The question for NaFeF3 (Cmcm) is at which strain along [010] under uniaxial stress its volume per atom reaches 11.472 Å³, within 0.006 Å³. We answer it with PBEsol calculations in VASP. Keep in mind that the calculations can only be done at -2, -1, 0, +1 and +2 %.

At 0 %, the first result is 11.435 Å³.

So far the result is too low. We know that stretching a crystal usually gives it more volume, so that points to +1 % as the next setting. It gives 11.462 Å³.

Right direction, not enough distance. The next run is further on, at +2 %, and gives 11.491 Å³.

Neither +1 % nor +2 % gets within the tolerance, although the target of 11.472 Å³ lies between their results. The closer of the two is +1 % (11.462 Å³). Drawing a straight line between them, the target would be reached at roughly +1.3 %.

For reference, here are all the runs described above, in the order they were made:

\begin{tabular}{lr}
\hline
strain (\%) & volume per atom (Å³) \\
\hline
0 & 11.435 \\
1 & 11.462 \\
2 & 11.491 \\
\hline
\end{tabular}